The target is a minimum direct gap of 4.57 eV for AlN (wurtzite), within 0.05 eV. To find the biaxial strain in the (0001) plane that gives it, runs with HSE06@PBE in GPAW were made. With PBEsol, the crystal structures had been relaxed prior to the calculations reported here. For this search, the permitted settings are 0, +1.5, +3 and +4.5 % and no others.

With the first setting, +3 %, the value is 4.88 eV. One run leaves the direction open, and the value is too high. The second run, at +1.5 %, gives 5.20 eV.

The last two runs, joined by a straight line, point to about +4.5 %. Taking the nearest setting, +4.5 %, gives 4.57 eV. Since the result falls within the tolerance of the target, the search ends.

For reference, the complete set of runs is tabulated here in chronological order.

| strain (%) | minimum direct gap (eV) |
|---|---|
| 3 | 4.88 |
| 1.5 | 5.20 |
| 4.5 | 4.57 |